Screening crystals of two elements for a specified Young's modulus

The question in this section is which of 12 crystals of two elements has a Young's modulus of 62.6 GPa, to within 10.0 GPa. The Young's modulus was calculated one candidate at a time with PBEsol in VASP 6.6.1.

The table below lists the volume per atom of each candidate, taken from earlier calculations.

```
candidate           volume per atom (Å³)
AgPb (P4/mmm)                       22.9
YPt3 (Cu3Au type)                   16.8
CoAg (WC type)                      13.8
TiSe (WC type)                      16.5
TiCu2 (P6/mmm)                      12.8
Pd3Ir (Cu3Au type)                  14.3
Re2Si (I4/mmm)                      13.4
Ti2N (rutile)                       12.0
CuMo3 (Cu3Au type)                  14.3
MgCl2 (Pnnm)                        21.3
Si9Ge (Imm2)                        20.3
CdO (wurtzite)                      16.3
```

The choice of candidates was guided by earlier results for crystals of two elements, in which a larger volume per atom is mostly accompanied by a lower Young's modulus.

I began with CuMo3, which gives 225.5 GPa.

The value is above the target, so the next candidate has a larger volume per atom. This is Si9Ge (20.3 Å³), which gives 149.4 GPa.

As this is too high, a crystal with a larger volume per atom was needed, and AgPb, at 22.9 Å³, gives 21.7 GPa.

The last two results give a linear estimate of about 22.1 Å³ for the volume per atom. Among those left, MgCl2 comes nearest at 21.3 Å³, and its result is 56.1 GPa.

This is close enough to 62.6 GPa to meet the tolerance, so this crystal is the one that was wanted.